**Search over biaxial strain in the (100) plane for a wanted volume per atom of VSi2 (Fddd)**

The volume per atom of VSi2 (Fddd) is to reach 12.60 Å³ within 0.01 Å³. The biaxial strain in the (100) plane needed is found by calculations with SevenNet-l3i5 in SevenNet. Of all settings, only -1.5, -1, -0.5 and 0 % can be used for runs.

At 0 %: 12.74 Å³.

The result is too high, and stretching a crystal usually gives it more volume. The search therefore continues with -1 %, giving 12.60 Å³.

That matches 12.60 Å³ within tolerance, and the search stops here, after two runs.